**Setting the biaxial strain in the (0001) plane to match a wanted mean nearest-neighbour distance for Mo2TeSe2S (P3m1)**

This search looks for the biaxial strain in the (0001) plane that brings the mean nearest-neighbour distance of Mo2TeSe2S (P3m1) to 2.515 Å within 0.001 Å, using CP2K 2026.2 with LDA. You can choose from 0, +0.5, +1 and +1.5 %. Other settings cannot be run.

To begin, we calculate at 0 %. The result is 2.507 Å. The result so far is too low. Since stretching a crystal usually moves its atoms apart, the next run moves to +0.5 %, which gives 2.511 Å. A straight line through the last two runs reaches the target at about +1.00 %. The nearest available setting is +1 %, which gives 2.514 Å. That is close enough to 2.515 Å, and the search ends after three runs.